To find the biaxial strain in the (001) plane at which KMgH3 (cubic perovskite) has a mean nearest-neighbour distance of 2.157 Å, within 0.001 Å, a series of PBEsol calculations was run in GPAW. Only the settings -0.75, 0, +0.75 and +1.5 % were available for the runs.

The first run, at 0 %, gives 2.149 Å. At this point the result is too low. It is known that stretching a crystal usually moves its atoms apart. This points the search toward +1.5 %, where the value is 2.157 Å. The result lies within the tolerance, and the search is complete after two runs.